The formation energy across crystals that contain aluminium and a match to the target

To find which of 15 crystals that contain aluminium has a formation energy within 0.07 eV/atom of −2.74 eV/atom, I calculated the candidates in turn with PBEsol+D3, using GPAW.

For each candidate, the mean nearest-neighbour distance is known from calculations done before:

```
candidate  structure  mean nearest-neighbour distance (Å)
Al6AsP5         P3m1                                 2.37
ZnAlGaSe4        I-4                                 2.40
Al2TeSe         P3m1                                 2.54
AlCl3           C2/m                                 2.32
SrAl2As2    P6_3/mmc                                 2.63
MgAlGaSe4        I-4                                 2.42
Al2CdS4       spinel                                 2.42
SrAl2Bi2    P6_3/mmc                                 2.80
Al3InO6           R3                                 1.90
AlGaInSb3       P3m1                                 2.67
AlIn2AsP2       Imm2                                 2.43
AlGa2P3           Cc                                 2.36
AlGa2As3          Cc                                 2.45
AlGaInP3        P3m1                                 2.39
AlIn3O6           R3                                 1.99
```

Earlier results for crystals that contain aluminium show that those with a larger mean nearest-neighbour distance mostly have a higher formation energy, so I used that to guide my choice.

First up was AlGa2P3, at −0.44 eV/atom. Too high. Next I took Al3InO6, whose mean nearest-neighbour distance is smaller (1.90 Å), and got −2.73 eV/atom. So this is the crystal I was looking for, and I stopped after two runs.